For GaAlN2 (P4/mmm), the question was at which thickness of a film with (110) faces its mean nearest-neighbour distance would equal 2.0396 Å, within 0.0007 Å. It was answered with PBEsol calculations run in VASP. No runs were possible at settings other than 4.1, 6.2, 8.3 and 10.4 Å.

The search began at 4.1 Å, which gave 2.0326 Å.
Because the first run had already used an extreme setting and its value was too low, the search could only move in one direction. The next run used 8.3 Å, which gave 2.0425 Å.
The runs at 4.1 Å and 8.3 Å bracketed the target. A run at 6.2 Å, between the two, gave 2.0400 Å.
This met the target within the tolerance. In all, three runs were made.